The question was which pressure gave SrMgSO (R3m) a minimum direct gap of 3.352 eV, within 0.020 eV. It was answered with calculations using LAK in VASP. These calculations started from structures that had already been relaxed with PBE. Calculations could be carried out only at 0, 4, 8, 12 and 16 GPa.

The first run, at 0 GPa, gave 3.239 eV.

The first run sat at one end of the range of settings and fell short of the target. With settings left on one side only, 4 GPa was chosen next. It gave 3.346 eV. This value was accepted as within the tolerance, which ended the search.